The aim is to find, among 14 films that contain silicon, one with a work function of 3.5 eV, within 0.1 eV. Candidates are calculated one after the other with LDA in Quantum ESPRESSO.

From earlier calculations, the mean nearest-neighbour distance is known for each candidate. The values are:

```
candidate	crystal structure	film	mean nearest-neighbour distance (Å)
TiSi2(001)	Cmcm	8.8 Å	2.444
MnFe2Si(110)	Heusler	5.8 Å	2.320
MnCo2Si(110)	Heusler	5.8 Å	2.326
NbSiC2(10-10)	P6_3mc	8.3 Å	1.909
PdSi(001)	Pnma	9.1 Å	2.398
TiVSi4(010)	Amm2	3.4 Å	2.418
WMoSi4(100)	C2/m	3.9 Å	2.475
TiSi(001)	Pnma	9.8 Å	2.429
LaSi(001)	Pnma	5.9 Å	2.679
SiC(11-20)	R-3m	9.2 Å	1.678
MnCoSi(010)	Pnma	5.3 Å	2.269
TiVCo2Si2(010)	P2_1/m	7.2 Å	2.273
BaSi2(11-20)	P6/mmm	6.1 Å	2.714
Pt2SiGe(100)	Pmn2_1	5.4 Å	2.389
```

Among films that contain silicon, a larger mean nearest-neighbour distance has mostly gone with a smaller work function in earlier results. The search uses this as a guide. The search starts with WMoSi4(100), which gives 4.6 eV. This is too high, so the next candidate has a larger mean nearest-neighbour distance: BaSi2(11-20), with 2.714 Å. It gives 3.5 eV. The crystal meets the criterion, so no further candidate is needed. Total: two runs.